### The biaxial strain in the (0001) plane required for a chosen mean nearest-neighbour distance in TiSiC2 (R3m)

The mean nearest-neighbour distance of TiSiC2 (R3m) depends on the biaxial strain in the (0001) plane. We seek the setting that gives 1.928 Å, within 0.001 Å, using calculations with WC in Quantum ESPRESSO. The search is restricted to the settings at which runs can be performed, namely -1, 0, +1 and +2 %.

We begin at 0 %, which yields 1.930 Å. We know from physics that stretching a crystal usually moves its atoms apart. With the present value too high, the appropriate next setting is −1 %, and the calculation there gives 1.924 Å. Between the neighbouring settings −1 % and 0 % the result passes through the target value 1.928 Å, but neither setting brings it within the tolerance. The best available choice is 0 %, which gives 1.930 Å. A linear estimate between the two results places the target near −0.3 %.